The question is which of 11 crystals that contain silicon has a density of 3.5 g/cm³, within 0.3 g/cm³. The density is calculated with SOGGA11 in VASP, one candidate after the other. Each candidate's mean atomic mass is already known. It is listed below.

```
candidate	structure	mean atomic mass (u)
Co2SiGe3	Pn-3m	60.64
SiGe2Sn	P-4m2	73.01
Si3Ge4Sn	P-43m	61.69
SiGe4Sn3	P-43m	84.34
TiWSiC	R3m	67.95
Cd2SiSnP4	I-4	61.94
TaWSiC	R3m	101.22
ZrWSiC	R3m	78.79
Si2Ge	I4_1/amd	42.93
HfWSiC	R3m	100.61
Si2Sn	I4_1/amd	58.29
```

The choice follows a trend seen in earlier results for crystals that contain silicon. When the mean atomic mass is higher, the density is mostly higher too.

The search begins with Si2Sn, which gives 4.0 g/cm³. This is too high. So a crystal with a lower mean atomic mass is next: Si2Ge, with 42.93 u. It gives 3.4 g/cm³. This is the one that was looked for. The search stops after two runs.